We seek the biaxial strain in the (001) plane at which Y2Hf2O7 (Fd-3m) has a density of 7.59 g/cm³, within 0.01 g/cm³. The answer comes from MACE-MPA-0+D3(BJ) calculations in MACE. The available settings are -3, -2, -1 and 0 %. No others can be used.

First, a run at 0 %. It gives 7.49 g/cm³. The value so far is too low. It is known that stretching a crystal usually lowers its density. The next run therefore used -1 % and gave 7.59 g/cm³. The value falls within the tolerance. The search took two runs in all.